For Si3N4 (Fd-3m), the aim was to find the share of Si replaced by Ge at which the mean nearest-neighbour distance came to 1.824 Å, to within 0.002 Å. This was done by calculations with MACE-MPA-0, using MACE. Calculations could be performed at 0, 16.7, 66.7, 83.3 and 100 %, and at these settings alone.

The search began at 66.7 %, where the value came out at 1.906 Å. As the result lay above the target and the direction was not yet known, a second run was made at 83.3 %. This gave 1.921 Å. The previous step had been in the wrong direction. A run on the opposite side, at 16.7 %, gave 1.828 Å. The value had moved the right way but not far enough. The next run was made further along, at 0 %, and gave 1.823 Å. With this value inside the tolerance, the search was complete after four runs. Between the runs, a value of exactly 1.824 Å was estimated to lie at about 3.3 %.